Calculations with PBE in VASP are used to find which of 10 crystals that contain boron has a density of 9.6 g/cm³, within 0.2 g/cm³. They are made for one candidate at a time. What we know in advance is the mean atomic mass of each candidate, shown in the table below.

```
candidate  structure  mean atomic mass (u)
HfB3N          Pm-3m                  45.0
ScBSbP3         P3m1                  45.1
AlSi2B4       I4/mmm                  18.1
TiB2        P6_3/mmc                  23.2
Ti2B3          P-3m1                  25.6
B6N            Im-3m                  11.3
NbAl2B3         Cmmm                  29.9
BBi        NiAs type                 109.9
NaB6            R-3m                  12.5
MgB2        P6_3/mmc                  15.3
```

The choice is guided by what earlier results show for crystals that contain boron: a higher mean atomic mass usually comes with a higher density. For AlSi2B4, the first candidate, the calculation gives a density of 3.0 g/cm³. The result lies below the target. We therefore turn to a crystal with a higher mean atomic mass, namely BBi (109.9 u), and obtain 9.7 g/cm³. Since the result is within the tolerance, the search has found its crystal.